## Screening of crystals that contain chlorine for a target Fermi velocity

Which of 9 crystals that contain chlorine has a Fermi velocity of 1.1 ×10⁵ m/s, within 0.2 ×10⁵ m/s, is examined here with PBE in FLEUR, the Fermi velocity being calculated for one candidate at a time. The crystal structures had previously been relaxed with PBEsol. The table below lists the known mean atomic mass of each candidate.

```
candidate         mean atomic mass (u)
SnPbSbCl (Amm2)                  120.8
NiCl (rock salt)                  47.1
Ga2SbCl (R-3m)                    74.2
ZrCl2 (fluorite)                  54.0
KTiPCl (R3m)                      38.3
Au2BrCl (Amm2)                   127.3
NiAgAsCl (R3m)                    69.2
La2CCl (R-3m)                     81.3
CdSnSbCl (Amm2)                   97.1
```

The choice of candidates was guided by earlier results for crystals that contain chlorine, according to which those with a higher mean atomic mass mostly show a higher Fermi velocity.

A value of 3.6 ×10⁵ m/s is found for the first candidate, Au2BrCl. This result is too high, so a crystal with a lower mean atomic mass is taken next: CdSnSbCl, with a mean atomic mass of 97.1 u. It gives 7.5 ×10⁵ m/s. For CdSnSbCl, the result departs from the target rather than approaching it, which shows that the mean atomic mass does not fully determine the outcome. The search proceeds. To lower the result, a crystal with a lower mean atomic mass is selected: KTiPCl (38.3 u). Its calculation yields 1.0 ×10⁵ m/s. This crystal meets the target within the tolerance and is thus the one being looked for.